# Adjusting thickness of a film with (11-20) faces to reach a set mean nearest-neighbour distance for CdHgTeSe (P3m1)

At which thickness of a film with (11-20) faces does the mean nearest-neighbour distance of CdHgTeSe (P3m1) come to 2.636 Å, within 0.002 Å? This is determined by calculations with PET-MAD-S 1.6 in UPET. No settings other than 4.5, 6.8, 9.1 and 11.4 Å can be run.

A first run at 6.8 Å gives a value of 2.669 Å.

The value exceeds the target. To establish which way to go, a run at 11.4 Å follows. It gives 2.681 Å.

The last step went the wrong way. The next run is on the other side, at 4.5 Å, and gives 2.636 Å.

The search ends here, since the result is close enough to the target. Total: three runs.